In this example, runs with PET-MAD-S 1.6 in UPET 0.3.1 are made at different settings of strain along [1-100] under uniaxial stress until the volume per atom of Mn3Pt2Mo3 (P-6m2) lies within 0.01 Å³ of 13.89 Å³. The setting can take only the values 0, +0.8, +1.6 and +2.4 %, and each run uses one of these.

We begin at +0.8 %, which yields 13.86 Å³. The value so far is too low. Since stretching a crystal usually gives it more volume, the next setting is +1.6 %, which gives 13.89 Å³. This meets the target of 13.89 Å³ within the tolerance. The search is complete.